### Finding the strain along [0001] under uniaxial stress at which ZnHgTeSe (R3m) reaches a target mean nearest-neighbour distance

We want the strain along [0001] under uniaxial stress at which ZnHgTeSe (R3m) has a mean nearest-neighbour distance of 2.583 Å. A tolerance of 0.001 Å is allowed. The runs use PBE in VASP 6.6.1. Only -3, -2, -1 and 0 % can be used as settings.

The first run is at 0 %. It gives 2.588 Å. So far the value is too high. Physics helps here: stretching a crystal usually moves its atoms apart. The next run therefore uses -2 % and gives 2.578 Å. Draw a straight line through the last two points. It hits the target near -1.0 %. The next run is at -1 % and gives 2.583 Å. So -1 % is the answer. It gives 2.583 Å, which meets the target of 2.583 Å.

The table lists all runs described above, in the order they were made.

| strain (%) | mean nearest-neighbour distance (Å) |
|---|---|
| 0 | 2.588 |
| -2 | 2.578 |
| -1 | 2.583 |